Here we look for a strain along [010] under uniaxial stress that brings the uniaxial stress of Si4SnC5 (Cm) to 2.037 GPa. The tolerance is 0.400 GPa. The runs use PET-OMAD-S in UPET 0.3.1. Only a fixed set of settings can be run: -1, -0.5, +0.5 and +1 %.

The first run, at -1 %, gives -3.696 GPa. The last value was too low. Since more stretching needs more tensile stress, the right move is toward -0.5 %. The result there is -1.820 GPa. From the last two runs, a linear estimate puts the target at about +0.53 %. We take +0.5 %, the closest available. It gives 1.825 GPa. That falls within the tolerance. We are done after three runs.